**Locating a crystal with a given band gap among crystals that contain gallium**

Here, 16 crystals that contain gallium are candidates. One of them should have a band gap of 0.6 eV, within 0.1 eV. The candidates are calculated one by one with r2SCAN, using VASP 6.6.1. Values of mean nearest-neighbour distance from earlier calculations are available for all candidates. They are shown here.

\begin{tabular}{lrr}
\hline
candidate & structure & mean nearest-neighbour distance (Å) \\
\hline
Ga2CuAgSe4 & I-4 & 2.451 \\
GaCuSe2 & P4/mmm & 2.608 \\
Al5Ga2In3As10 & Pm & 2.476 \\
Al3Ga3AsP5 & Cm & 2.370 \\
AlGaO3 & I4/mcm & 1.878 \\
AlGaS3 & R3c & 2.376 \\
Ga4Sb2AsP & I-4 & 2.460 \\
Al2GaB3Sb6 & P3m1 & 2.411 \\
GaInTeSe & Fmmm & 2.704 \\
GaInCd4O6 & P2/m & 2.207 \\
GaInS3 & P6\_3/mmc & 2.457 \\
AlGaIn2N4 & Cmmm & 2.086 \\
GaCu2AgSe4 & I-42m & 2.415 \\
Sc2GaInCd2C4 & I-42m & 2.327 \\
SrGaSnH & P3m1 & 2.176 \\
Sc2GaN3 & P3m1 & 2.031 \\
\hline
\end{tabular}

Among crystals that contain gallium, a larger mean nearest-neighbour distance has mostly been found together with a smaller band gap. The choice of candidates is guided by this.

First, AlGaS3 is calculated. The result is 2.1 eV. This is too high. So a crystal with a larger mean nearest-neighbour distance is taken next: GaInTeSe, with 2.704 Å. It gives 0.0 eV. A straight line through the last two results puts the target at a mean nearest-neighbour distance of about 2.610 Å. Of the crystals left, GaCuSe2 comes nearest, with 2.608 Å. It gives 0.0 eV. This is too low. So a crystal with a smaller mean nearest-neighbour distance is taken next: Ga2CuAgSe4, with 2.451 Å. It gives 0.6 eV. The target of 0.6 eV is met by this crystal. The search stops here.